**Which biaxial strain in the (0001) plane gives the target maximum zone-centre phonon frequency without LO shift in ZnSiN2 (R3m)**

Which biaxial strain in the (0001) plane gives ZnSiN2 (R3m) a maximum zone-centre phonon frequency without LO shift of 971 cm⁻¹, within 1 cm⁻¹? This is found by calculation, with PBE in VASP. The choice is restricted to 0, +0.5, +1 and +1.5 %.

First run at 0 %: the result is 985 cm⁻¹. Since the first run sat at the edge of the available settings and its value was too high, the remaining settings all lie on one side. Of these, +1 % is tried next and gives 974 cm⁻¹.

A straight line through the two latest points meets the target at roughly +1.27 %. Next is +1.5 %, the nearest available, giving 969 cm⁻¹. The results for +1 % and +1.5 % lie on either side of 971 cm⁻¹. These are adjacent settings, so there is nothing left to try, and neither is within the tolerance. Of the two, +1.5 % comes closer with 969 cm⁻¹. Interpolating linearly gives about +1.30 % for the target.